For 13 crystals of space group I-4m2, a formation energy of -3.20 eV/atom is sought, within 0.10 eV/atom. One candidate at a time is calculated, using LDA in VASP 6.6.1. For each candidate, volume per atom has already been calculated. The results are given in the table.

| candidate | volume per atom (Å³) |
|---|---|
| Al5SbAs2P2 | 22.64 |
| BaTiV2O8 | 13.03 |
| ZrHfSiGeO8 | 10.99 |
| GeBi2Te4 | 31.88 |
| YGeSbSe4 | 25.14 |
| TiWO4 | 10.59 |
| Mg6ZnS7 | 21.45 |
| VWC | 11.44 |
| TaAlSi2O8 | 9.56 |
| GeBiSbSe4 | 25.77 |
| InGeSbTe4 | 29.49 |
| Hf4CN | 15.35 |
| HfNbGe2O8 | 11.38 |

Earlier results for crystals of space group I-4m2 show that those with a larger volume per atom mostly have a higher formation energy. This is used to guide the choice.

The first candidate is HfNbGe2O8. Its formation energy comes out as -2.58 eV/atom. This is too high. So a crystal with a smaller volume per atom is taken next: TaAlSi2O8, with 9.56 Å³. It gives -3.16 eV/atom. This crystal meets the requirement. The search is finished after two runs.